Which of the crystals of space group Amm2 meets a target maximum zone-centre phonon frequency without LO shift

Here we search 10 crystals of space group Amm2 for a maximum zone-centre phonon frequency without LO shift of 849.66 cm⁻¹, to within 20.00 cm⁻¹. Each candidate is calculated in turn with SevenNet-l3i5, using SevenNet. Already known for all candidates is the mean atomic mass, listed below.

| candidate | mean atomic mass (u) |
|---|---|
| MoSnO5 | 42.09 |
| ZrGe2SnO6 | 45.12 |
| Ga4SbN3 | 55.33 |
| Ca2Zr2Se5S | 68.95 |
| ScTaPb2O6 | 73.63 |
| Ni3Pt2RuSi3 | 83.51 |
| KZr2AlO6 | 34.45 |
| KZr2BiO6 | 52.65 |
| Pd4Pt2Si2Ge | 104.96 |
| Ru3OsB8 | 48.33 |

In earlier results for crystals of space group Amm2, a lower maximum zone-centre phonon frequency without LO shift mostly came with a higher mean atomic mass, so the mean atomic mass serves as a guide. For the first candidate, MoSnO5, the calculated maximum zone-centre phonon frequency without LO shift is 829.65 cm⁻¹. Since the value falls short, we turn to KZr2AlO6, with a lower mean atomic mass of 34.45 u. The result is 838.64 cm⁻¹. This is the crystal we were looking for, found after two runs.